Among 14 crystals of four elements, which one reaches a density of 4.921 g/cm³ within 0.100 g/cm³? PBE+D3 calculations in SIESTA test one candidate at a time.

Known values of the mean atomic mass for all candidates:

| candidate | mean atomic mass (u) |
|---|---|
| MgZnAsF (P-6m2) | 45.90 |
| Mg2Cd3HgTe6 (C2) | 112.67 |
| KLiICl (R3m) | 52.10 |
| AlGaIn2Sb4 (Cm) | 101.67 |
| Na2ZnSiO4 (C222_1) | 25.43 |
| NaLiICl (R3m) | 48.07 |
| Ba3In2S3O3 (Imm2) | 71.44 |
| MgHgTeSe (R3m) | 107.87 |
| SiGe3As4O2 (P1) | 57.77 |
| Cd3HgTeS3 (Cm) | 95.20 |
| GaAgBrN (R3m) | 67.88 |
| In3Sb3SeS8 (Cm) | 69.68 |
| Mg2SiSnP4 (I-4) | 39.91 |
| Ga2In2Se3S (Cm) | 79.76 |

Earlier results for crystals of four elements show that those with a higher mean atomic mass mostly have a higher density. This guides the choice among the candidates.

The first candidate is AlGaIn2Sb4, with a density of 5.155 g/cm³.

Since the value lies above the target, Cd3HgTeS3 is chosen next for its lower mean atomic mass of 95.20 u. It yields 5.729 g/cm³.

For Cd3HgTeS3, the result moved the wrong way. The mean atomic mass is therefore not the only guide. Since the value lies above the target, Ga2In2Se3S is chosen next for its lower mean atomic mass of 79.76 u. It yields 4.859 g/cm³.

This is the crystal that was looked for, and the search stops here.